The question addressed is which of 12 crystals of space group Fm-3m has a formation energy of -0.693 eV/atom, within 0.100 eV/atom. The formation energy is calculated one candidate at a time with PBEsol in Quantum ESPRESSO.

Earlier calculations provide the mean nearest-neighbour distance of every candidate, as shown below.

```
candidate	mean nearest-neighbour distance (Å)
Ba2TiSnO6	2.1624
Ba2NaClO6	1.9888
TaW3	2.7517
Li3Cd	2.8460
Sr2SnPbO6	2.2175
Sr2VAlO6	2.0400
LaH3	2.3827
YPb2PS6	2.4716
Ba2YTaO6	2.2119
Cs3SbBr6	3.1370
Ba2MnWO6	2.1459
Ca6GeO8	2.1693
```

Earlier results for crystals of space group Fm-3m show that those with a larger mean nearest-neighbour distance mostly have a higher formation energy. This trend is used to guide the choice of candidates.

A first calculation was made for Sr2SnPbO6, giving -1.978 eV/atom.

Since the result was too low, TaW3 was chosen next for its larger mean nearest-neighbour distance of 2.7517 Å. A value of -0.091 eV/atom was obtained.

From a straight line through the last two points, the target is expected at a mean nearest-neighbour distance of about 2.5813 Å. The run was made for YPb2PS6, whose mean nearest-neighbour distance of 2.4716 Å is closest, giving -0.494 eV/atom.

Drawing a straight line through the last two results gives a mean nearest-neighbour distance of about 2.3333 Å for the target. Among those left, LaH3 (2.3827 Å) is nearest, and it yielded -0.647 eV/atom.

The target of -0.693 eV/atom is met by this crystal, so the search is ended here.